At which biaxial strain in the (100) plane does the volume per atom of In3Se2S (Cm) reach 27.91 Å³, within 0.06 Å³? Calculations with LDA in CP2K 2026.2 answer this. No setting other than -1, 0, +1 and +2 % can be run.

The first run, at 0 %, gives 27.17 Å³. So far the result is too low, and stretching a crystal usually gives it more volume. The search therefore moves to +2 %, with 27.92 Å³. The result is within tolerance, which ends the search after two runs. By interpolation, the value 27.91 Å³ itself lies at about +1.97 %.